Among 14 crystals of space group R3m, I wanted one with an effective electron mass of 0.416 mₑ, to within 0.050 mₑ. The effective electron mass was calculated with WC in SIESTA for one candidate at a time.

For each candidate, the band gap from earlier calculations is as follows.

```
candidate,band gap (eV)
Al5Sb4As,0.439
KNbO3,1.839
Mg2ZnCdO4,1.507
RbClO3,4.608
KClO3,4.507
SnPbSeS,0.388
Zn3GaInO6,1.095
SrHfO2F2,4.611
ScZnInO4,1.828
Zn3CdHgS5,0.820
Sc4In3N7,0.765
AlGa6As3P4,0.964
B5Sb4As,0.757
CsClO3,4.726
```

In earlier results for crystals of space group R3m, the effective electron mass is mostly larger when the band gap is larger. This trend guides the choice.

I started with KClO3, which gives 1.072 mₑ.

To bring the value down I chose KNbO3, with a smaller band gap (1.839 eV). It gives 0.556 mₑ.

A straight line through the last two results puts the target at a band gap of about 1.115 eV. The nearest candidate left is Zn3GaInO6 (1.095 eV), and it gives 0.179 mₑ.

By a straight line through the two latest results, the target lies near a band gap of 1.563 eV. So next is Mg2ZnCdO4, at 1.507 eV: 0.246 mₑ.

Too low. I moved to ScZnInO4, whose band gap is larger at 1.828 eV, and got 0.257 mₑ.

After five runs, the search ends without a match. Going by the results so far and the rule I used to pick candidates, the crystal I am after should have a band gap between 1.828 eV and 1.839 eV, but none of the untried candidates falls in that range. The closest I got was KNbO3, at 0.556 mₑ.